## Tuning the density of NiIrGe2 (Pmn2_1) by biaxial strain in the (001) plane

NiIrGe2 (Pmn2_1), density. Want 10.683 g/cm³, within 0.010 g/cm³. Will scan biaxial strain in the (001) plane. PBE calculations in VASP. We can compute at 0, +1, +2 and +3 % and at no other settings.

Initial setting 0 %. Got 10.948 g/cm³. The result is too high. From physics, stretching a crystal usually lowers its density. So the search goes to +1 %. It gives 10.855 g/cm³. A line through the last two points hits the target near +2.8 %. Closest option is +3 %. Got 10.687 g/cm³. That is within the tolerance. We stop here.

Run list, oldest first:

| strain (%) | density (g/cm³) |
|---|---|
| 0 | 10.948 |
| 1 | 10.855 |
| 3 | 10.687 |